Finding the strain along [001] under uniaxial stress that gives SiO2 (Pna2_1) a chosen minimum direct gap

The question here is at which strain along [001] under uniaxial stress the minimum direct gap of SiO2 (Pna2_1) comes within 0.008 eV of 5.679 eV. I answered it with PBE+D3(BJ) calculations in VASP. The answer has to come from runs at 0, +1.2, +2.4 and +3.6 %, as I cannot run at any other setting.

My first run was at 0 %, and the result is 5.783 eV. My first run used a setting at one end of the range, and its value came out too high. That leaves only the settings on one side, so I ran +2.4 % next. It gives 5.679 eV. With this result the search is finished, after two runs in total.